Finding the strain along [100] under uniaxial stress at which Ga2In2AsP3 (Pmm2) reaches a target transverse strain

To find the strain along [100] under uniaxial stress that brings the transverse strain of Ga2In2AsP3 (Pmm2) to −0.269 % (tolerance 0.050 %), we ran a series of PBEsol calculations in VASP. Within this study, runs can be made at -2, -1, +1 and +2 % and at no other setting.

Our initial setting of +2 % gives −0.509 %. At this stage the result was too low. It is known that a crystal that is stretched in one direction usually shrinks across it, so −1 % was chosen next, giving 0.251 %.

The linear estimate from the last two runs is about +1.1 %. Choosing the nearest setting, +1 %, gives −0.253 %. No further settings were tried, as this value falls within the tolerance. The search thus required three runs.